## Screening crystals that contain arsenic for a target elastic constant C44

We search 14 crystals that contain arsenic for one with an elastic constant C44 of 34.46 GPa. A deviation of up to 2.00 GPa is accepted. Each candidate is calculated in turn with PET-MAD-S 1.6 in UPET. We already have the volume per atom of each candidate from earlier calculations. The values are as follows.

```
candidate              volume per atom (Å³)
Al3SbAs2 (P3m1)                      25.043
KAsTe2 (P4/mbm)                      34.245
Al4Sb3As (P-4m2)                     27.808
In5AsP4 (R3m)                        26.246
InIrAs (half-Heusler)                19.631
Ga5AsN4 (I-4m2)                      13.183
CsAsTe2 (P4/mbm)                     39.717
MgSiAs2 (R-3m)                       18.822
ZnCdAsI (R3m)                        30.888
CuGeAsS (R3m)                        20.231
CuGeAsSe (R3m)                       21.884
AlIn5As2P4 (P3m1)                    25.906
CuGeAsTe (R3m)                       24.709
In4Sb2AsP (R3m)                      30.846
```

Within crystals that contain arsenic, crystals with a larger volume per atom mostly show a lower elastic constant C44. This comes from earlier results. It guides which candidate we try. First, InIrAs is calculated. Its elastic constant C44 is 12.58 GPa. Since the result is too low, the next candidate has a smaller volume per atom. It is Ga5AsN4, whose volume per atom is 13.183 Å³. The calculation gives 78.62 GPa. A linear estimate from the last two results points to a volume per atom of about 17.495 Å³. The closest remaining candidate is MgSiAs2, with 18.822 Å³. Its result is 49.22 GPa. The guiding rule and the results so far point to a volume per atom between 18.822 Å³ and 19.631 Å³. Among the untried candidates, none falls in this interval. The search therefore ends here. Of all the results, MgSiAs2's value of 49.22 GPa came closest.